The share of Pt replaced by Pd is sought at which the Debye temperature of PtSi (Pnma) comes to 386 K (tolerance 4 K). Method: MACE-MPA-0 in MACE. The calculations can be run at 0, 25, 50, 75 and 100 % and at no other setting.

The first run, at 25 %, gives 330 K. Too low, and one run shows no direction, so a second run follows at 0 %: 314 K. That went the wrong way, so 50 % is tried instead and gives 346 K. Not far enough yet. Further on, at 100 %, the result is 384 K. The result is close enough to 386 K, so the search is complete after four runs.